Target: a density of states near the Fermi level of 0.11 states/eV per atom, within 0.01 states/eV per atom. Candidates: 9 crystals that contain germanium. Each is calculated in turn with HSE06 in the unnamed code. Known values of the volume per atom from earlier calculations are listed for all candidates.

\begin{tabular}{lr}
\hline
candidate & volume per atom (Å³) \\
\hline
NiPdGe2 (P2\_1/m) & 14.6 \\
CoPtSiGe (Pmc2\_1) & 13.6 \\
Si4GeC3 (P-43m) & 12.6 \\
GeSn3 (I-42d) & 25.1 \\
Cd2Ge3 (C2/m) & 21.0 \\
CoGe2 (fluorite) & 14.4 \\
Al2Ge3 (Fmmm) & 17.7 \\
Zn2Ge3 (C2/m) & 17.9 \\
Mg2Ge3 (C2/m) & 19.4 \\
\hline
\end{tabular}

Guide for the search: earlier results for crystals that contain germanium. In these, the density of states near the Fermi level is mostly higher where the volume per atom is larger. First, Zn2Ge3 is tried. Its density of states near the Fermi level is 0.33 states/eV per atom. Since the value is too high, Si4GeC3 follows. Its volume per atom of 12.6 Å³ is smaller. The calculation gives 0.06 states/eV per atom. A straight line through the last two results puts the target at a volume per atom of about 13.6 Å³. Among those left, CoPtSiGe comes nearest, at 13.6 Å³. It gives 0.11 states/eV per atom. The tolerance is met. This crystal is the result of the search.